At which pressure does the volume per atom of Cu3SbSe4 (R3m) equal 22.3 Å³, within 0.1 Å³? PBE calculations in VASP are used to answer this. Runs are available at 0, 1.5, 3 and 4.5 GPa and at no intermediate or further settings.

Starting at 0 GPa, the calculated value is 23.5 Å³.
It is known that pressure lowers the volume per atom. With the current value too high, this points to 3 GPa as the next setting. The run gave 22.4 Å³.
Since this is close enough to 22.3 Å³, the search is complete.